The target is a band gap of 0.806 eV for PbTe (rock salt), with a tolerance of 0.020 eV. The setting varied is thickness of a film with (110) faces, and each point is calculated with PBE in VASP 6.6.1. The crystal structures had been relaxed with LDA before these calculations. Calculations are available only at 4.5, 9, 13.5 and 18.1 Å.

The first run, at 13.5 Å, gives 0.682 eV. The value is below the target. To see the direction of change, the next run is at 18.1 Å, which gives 0.637 eV.

The result moved away from the target. Reversing direction, the next run at 9 Å returns 0.796 eV. With the result this close to 0.806 eV, within the tolerance, no further runs are needed. The search took three runs.